Candidates come from a set of 12 crystals of space group R3m, and PBE calculations in VASP 6.6.1 give the density of each in turn until one reaches 14.56 g/cm³, within 0.20 g/cm³. For all candidates, the mean atomic mass is available beforehand, as listed below.

| candidate | mean atomic mass (u) |
|---|---|
| LaFeO3 | 48.6 |
| TiWSiC | 68.0 |
| Li7AgAuN3 | 33.0 |
| Ta3C2 | 113.4 |
| AlAgSeS | 61.5 |
| Ga3CoN | 56.4 |
| CrAgSe2 | 79.5 |
| Al4In4SbAs3P4 | 64.9 |
| Li2ZnCdP2 | 42.3 |
| Ge4Sn7C3 | 82.7 |
| RbK3SeO4 | 38.4 |
| Zn6PbS7 | 58.9 |

For crystals of space group R3m, earlier results indicate that the mean atomic mass and the density mostly rise together. The search therefore picks candidates by their mean atomic mass. First, we calculate TiWSiC and obtain 8.57 g/cm³. The result lies below the target. We move to a higher mean atomic mass and take Ge4Sn7C3 (82.7 u), which yields 5.77 g/cm³. Contrary to the rule of thumb, Ge4Sn7C3 lands further from the target, which shows that the mean atomic mass is not the only factor. We continue. To bring the result up toward the target, we choose a higher mean atomic mass: Ta3C2 with 113.4 u, giving 14.55 g/cm³. That identifies the crystal in question, which ends the search after three runs.